## Locating the biaxial strain in the (010) plane at which Hf3Nb3CrN7 (Cm) attains a target density

We determine the biaxial strain in the (010) plane at which the density of Hf3Nb3CrN7 (Cm) reaches 10.775 g/cm³ to within 0.020 g/cm³, using LDA calculations in VASP. The search is restricted to the discrete settings -1.5, -0.75, 0, +0.75 and +1.5 %.

The first calculation, at 0 %, gives 10.887 g/cm³. The result to date is too high. It is established that stretching a crystal usually lowers its density, so the search continues with +1.5 %, for which a value of 10.681 g/cm³ is obtained.

A linear estimate from the two latest runs gives approximately +0.82 %. Running at the nearest available setting, +0.75 %, yields 10.783 g/cm³. As this matches 10.775 g/cm³ within the tolerance, the procedure is complete after three runs.